Calculations with PBE in VASP are used to find the biaxial strain in the (001) plane at which the density of GaInP2 (P-4m2) equals 4.28 g/cm³ to within 0.01 g/cm³. Runs can only be made at the following settings: -1.5, 0, +1.5 and +3 %.

At +3 %, the first calculation yields 4.22 g/cm³. The result so far is too low, and stretching a crystal usually lowers its density. On that basis the search continues with +1.5 %, which returns 4.28 g/cm³. This is within tolerance of the target, and the search ends.